This record addresses the following question: which of 8 crystals that contain silicon has a density of 7.09 g/cm³, within 0.20 g/cm³? The density is calculated for one candidate at a time with PBEsol in VASP.

The mean atomic mass, known for all candidates, is given in the table below.

| candidate | mean atomic mass (u) |
|---|---|
| Si7C (P-43m) | 26 |
| Si3N4 (P-43m) | 20 |
| SiGe3 (Cm) | 61 |
| Si8N8O3 (Cm) | 20 |
| HfSi2N4 (P2/m) | 42 |
| HfIn4SiO6 (C2) | 63 |
| Cu2SiO3 (R-3m) | 34 |
| Ti5Si (R32) | 45 |

In earlier results for crystals that contain silicon, the density was mostly higher when the mean atomic mass was higher. This tendency is used to select among the candidates.

1. Si3N4 is taken first. Its density comes out as 3.37 g/cm³.
2. This result is too low. A crystal with a higher mean atomic mass is therefore next. This is SiGe3, with a mean atomic mass of 61 u. It gives 4.64 g/cm³.
3. Too low, so the search moves to a higher mean atomic mass. HfIn4SiO6, with 63 u, gives 7.07 g/cm³.

The search therefore ends with this crystal, having required three runs in total.